This search goes through 12 crystals that contain indium, calculating one band gap at a time with PBEsol in the unnamed code, until one comes within 0.060 eV of 1.136 eV.

Earlier calculations give the mean nearest-neighbour distance for every candidate, as shown in the following table.

| candidate | mean nearest-neighbour distance (Å) |
|---|---|
| Al2GaInBP5 (R3m) | 2.2668 |
| GaIn3Sb2P2 (R3m) | 2.5686 |
| InCu4Sn (F-43m) | 2.6465 |
| GaInTeS2 (Cc) | 2.3933 |
| Sc3Ga4InO12 (C2/m) | 1.9661 |
| InTlTe2 (I4/mcm) | 3.0080 |
| Al2In2P3N (Pmm2) | 2.2050 |
| AlGa2InAs4 (P-4m2) | 2.4803 |
| In3CuAg (P3m1) | 2.7738 |
| Sc3InN4 (R-3m) | 2.2430 |
| GaIn2As3 (I-4m2) | 2.5533 |
| GaIn6As7 (R3m) | 2.5939 |

Earlier results for crystals that contain indium show that those with a larger mean nearest-neighbour distance mostly have a smaller band gap. We use this to guide the choice of the next candidate.

For InCu4Sn, the first candidate, the calculated band gap is 0.000 eV. The value falls short of the target, so we go to a smaller mean nearest-neighbour distance. For Al2GaInBP5 (mean nearest-neighbour distance 2.2668 Å), the result is 0.158 eV. That is too low. Moving to a smaller mean nearest-neighbour distance, we take Al2In2P3N, whose mean nearest-neighbour distance is 2.2050 Å. Its result is 0.166 eV. Since the result is below the target, we look for a smaller mean nearest-neighbour distance. Sc3Ga4InO12, at 1.9661 Å, gives 2.635 eV. After four runs, the search ends without a match. From the results so far and the rule that guided the search, the crystal we are looking for should have a mean nearest-neighbour distance between 1.9661 Å and 2.2050 Å. However, none of the untried candidates falls in that range. The closest result was that of Al2In2P3N, at 0.166 eV.